# Search over pressure for a given lattice parameter a of CsGaO2 (Fd-3m)

This section determines, by LDA calculations in GPAW 26.7.0, the pressure that brings the lattice parameter a of CsGaO2 (Fd-3m) to 8.3318 Å with a tolerance of 0.0200 Å. It should be borne in mind that the workflow permits runs at 0, 5, 10 and 15 GPa alone.

At 0 GPa, the starting point, the result is 8.4567 Å. It is known that pressure usually shortens the lattice parameters. With the present value too high, the search therefore moves to 10 GPa, which returns 8.2329 Å.

On a linear estimate from the two most recent runs, the target lies near 5.6 GPa. A run at 5 GPa, the nearest available setting, gives 8.3337 Å. That lies within tolerance of the target of 8.3318 Å, and the search stops after three runs.